Using LDA in Quantum ESPRESSO, we look for the biaxial strain in the (0001) plane at which the mean nearest-neighbour distance of AlGaSbAs (P3m1) comes to 2.4929 Å, with a tolerance of 0.0020 Å. We can only run the calculations at -2, -1, 0, +1 and +2 %.

We start at −1 % and obtain 2.4728 Å. So far the result is too low. We know that stretching a crystal usually moves its atoms apart. This points to 0 %, which yields 2.4832 Å. Drawing a straight line through the last two results, we place the target at about +0.9 %. At +1 %, the nearest setting we can use, the result is 2.4936 Å. Since the value is within the tolerance, the search ends.